I want to find which of 8 crystals that contain tantalum has a mean nearest-neighbour distance of 2.64 Å, within 0.03 Å. I calculate the mean nearest-neighbour distance for one candidate at a time with SevenNet-l3i5 in SevenNet 0.13.0. Known beforehand for all candidates: the mean atomic mass, as follows.

```
candidate   structure  mean atomic mass (u)
TaAlGe2O6      P4/mmm                 44.92
LaTiTaO6         P312                 51.52
TaO2F          P4/mmm                 57.99
Ta3NbIr4       I4/mmm                175.58
HfTaNiSi2       I-4m2                 94.86
TiTaWMo          Cmm2                127.15
TiTaAl4Ni2       Pmm2                 56.77
LaTaTe2O2        R-3m                101.18
```

Earlier results for crystals that contain tantalum show that those with a higher mean atomic mass mostly have a larger mean nearest-neighbour distance. I use this to choose the next candidate.

For LaTiTaO6, the first candidate, the result is 2.04 Å. That is too low, so next is a crystal with a higher mean atomic mass: LaTaTe2O2, at 101.18 u. It gives 2.64 Å. That matches 2.64 Å within tolerance, so I have my crystal.